**The biaxial strain in the (0001) plane at which TiSn2Se3S3 (P3m1) reaches a target density**

The density of TiSn2Se3S3 (P3m1) is calculated at several values of biaxial strain in the (0001) plane with PBE+D3(BJ) in VASP, until it reaches 5.19 g/cm³ to within 0.01 g/cm³. Calculations are available only at -2.25, -1.5, -0.75 and 0 %.

The initial calculation, at 0 %, returns 5.04 g/cm³. At this stage the result is too low. It is known that stretching a crystal usually lowers its density, so the search moved to -1.5 %, which gave 5.14 g/cm³. The last two runs, joined by a straight line, reach the target at approximately -2.25 %. The next run is therefore at -2.25 %, which gives 5.19 g/cm³. This lies within the tolerance, so the search ends here.